We search among 10 crystals of four elements for one with a volume per atom of 13.90 Å³ within 0.70 Å³, computing one candidate at a time with MACE-MPA-0+D3(BJ) in MACE. The candidates and their known mean atomic mass are:

```json
[
  {"candidate": "CdHg4Te4S", "structure": "Imm2", "mean atomic mass (u)": 145.72},
  {"candidate": "KScZr2O6", "structure": "P4/mmm", "mean atomic mass (u)": 36.25},
  {"candidate": "Bi4TeSe2S3", "structure": "P2/m", "mean atomic mass (u)": 121.76},
  {"candidate": "ZrMnIrGe", "structure": "F-43m", "mean atomic mass (u)": 102.75},
  {"candidate": "Bi5SbTe4S5", "structure": "Cm", "mean atomic mass (u)": 122.49},
  {"candidate": "BaSrSb4O12", "structure": "P2/m", "mean atomic mass (u)": 50.22},
  {"candidate": "Ga8Te2Se3S3", "structure": "P3m1", "mean atomic mass (u)": 71.63},
  {"candidate": "WMoTeS3", "structure": "Pmn2_1", "mean atomic mass (u)": 83.93},
  {"candidate": "MgHfAl2O6", "structure": "P4/mmm", "mean atomic mass (u)": 35.28},
  {"candidate": "LaTaSi2O8", "structure": "I-4m2", "mean atomic mass (u)": 42.00}
]
```

Earlier results indicate that, among crystals of four elements, the volume per atom is mostly larger when the mean atomic mass is higher. We let this guide the search.

The search opens with ZrMnIrGe. Its volume per atom is 15.35 Å³. This is too high, so we take a crystal with a lower mean atomic mass next: WMoTeS3, whose mean atomic mass is 83.93 u. It gives 19.67 Å³. The rule of thumb fails for WMoTeS3, so more than the mean atomic mass matters here. We go on with the search. Since the result is too high, we go to a lower mean atomic mass: BaSrSb4O12, at 50.22 u, gives 15.34 Å³. A straight line through the two latest results points to a mean atomic mass near 39.01 u. Of the candidates left, KScZr2O6 (36.25 u) fits best. It gives 13.85 Å³. With its value inside the tolerance around the target of 13.90 Å³, this crystal completes the search after four runs.